At what strain along [1-100] under uniaxial stress does the longitudinal speed of sound of B2PN (P3m1) come to 11.88 km/s (within 0.02 km/s)? To find out, we ran PBEsol calculations in Quantum ESPRESSO 7.5. Only a fixed set of settings is available for runs, namely 0, +0.8, +1.6 and +2.4 %.

The first result, at 0 %, is 12.30 km/s. With the first run at one end of the range and its value too high, the remaining choices all lie on one side. Running +1.6 % gives 12.08 km/s. From a straight line through the last two points, the target should be at roughly +3.05 %. At +2.4 %, the nearest setting, we get 11.89 km/s. The target of 11.88 km/s is met within the tolerance, and the search ends here.